# Searching among crystals of space group P4/mmm that contain molybdenum for a given maximum zone-centre phonon frequency without LO shift

Our task is to find, among 12 crystals of space group P4/mmm that contain molybdenum, a crystal whose maximum zone-centre phonon frequency without LO shift equals 214 cm⁻¹ within 9 cm⁻¹. Calculations with SevenNet-0 in SevenNet 0.13.0 are carried out for one candidate at a time. We begin from the values of mean nearest-neighbour distance found in earlier calculations, which are given for each candidate in the table.

| candidate | mean nearest-neighbour distance (Å) |
|---|---|
| TiCo6Mo | 2.53 |
| W3MoO12 | 1.93 |
| ZrNbMo2N4 | 2.21 |
| NbMo3 | 2.77 |
| Ta3WMo2 | 2.80 |
| NbMoSi4 | 2.65 |
| Ti2Co5NiMo2 | 2.54 |
| VMo7 | 2.72 |
| NiMo | 2.58 |
| HfNbCr2Mo4 | 2.73 |
| TaAl5CuMo | 2.72 |
| Nb3Co12Mo | 2.55 |

For crystals of space group P4/mmm that contain molybdenum, earlier results indicate that the maximum zone-centre phonon frequency without LO shift is mostly lower where the mean nearest-neighbour distance is larger. The choice of candidate is guided accordingly.

The first candidate is TaAl5CuMo. Its maximum zone-centre phonon frequency without LO shift comes out as 315 cm⁻¹. The result exceeds the target. We therefore turn to Ta3WMo2, whose mean nearest-neighbour distance is larger at 2.80 Å, and obtain 157 cm⁻¹. From a linear estimate based on the last two results, the target should lie at a mean nearest-neighbour distance of about 2.77 Å. The nearest candidate left is NbMo3 (2.77 Å), which gives 193 cm⁻¹. The value lies below the target, which points to a crystal with a smaller mean nearest-neighbour distance. For HfNbCr2Mo4, with 2.73 Å, the result is 206 cm⁻¹. This crystal is therefore the one sought, and the search ends here.